# A target band gap among crystals of space group R-3 that contain selenium

The task is to find, among 12 crystals of space group R-3 that contain selenium, one whose band gap is 0.79 eV, within 0.10 eV. Candidates are calculated one after another with PBEsol in the unnamed plane-wave code. The candidates and their mean nearest-neighbour distance, as found in earlier calculations, are these:

```
candidate   mean nearest-neighbour distance (Å)
MgGeSe3                                  2.5649
MgTiSe3                                  2.5573
MgSnSe3                                  2.6556
YCu3Se3                                  2.4582
Mg3SeO6                                  1.8756
Ba2SrRuSe6                               2.6771
Mg6TeSeO12                               1.9138
MgHfSe3                                  2.6385
PdPt3Se8                                 2.5303
MgSiSe3                                  2.4933
TeSeO6                                   1.8270
Pd3PtSe8                                 2.5371
```

For crystals of space group R-3 that contain selenium, earlier results show that the band gap is mostly smaller where the mean nearest-neighbour distance is larger. We let this guide the search.

1. Candidate one: Mg6TeSeO12. Result: 2.66 eV.
2. That result is too high, so a crystal with a larger mean nearest-neighbour distance comes next: Pd3PtSe8, whose mean nearest-neighbour distance is 2.5371 Å. It gives 0.00 eV.
3. The result is below the target, which points to a crystal with a smaller mean nearest-neighbour distance. For MgSiSe3, with a mean nearest-neighbour distance of 2.4933 Å, the value obtained is 0.72 eV.

This is the crystal we were looking for, so the search ends here.